### The elastic constant C44 of ZrInCu2 (Heusler) as a function of pressure

Using VASP 6.6.1 with PBEsol, we search for the pressure giving ZrInCu2 (Heusler) an elastic constant C44 of 83.17 GPa, within 0.80 GPa. Any run has to use one of 0, 2, 4, 6 and 8 GPa.

Starting at 0 GPa, the calculation yields 78.79 GPa. Since the opening run used a limiting setting and its value was too low, only one side is left to try. Running 4 GPa next gives 87.37 GPa. A straight line through the last two runs reaches the target at about 2.0 GPa. The nearest available setting is 2 GPa, which gives 83.28 GPa. The target of 83.17 GPa is thus met within the tolerance after three runs.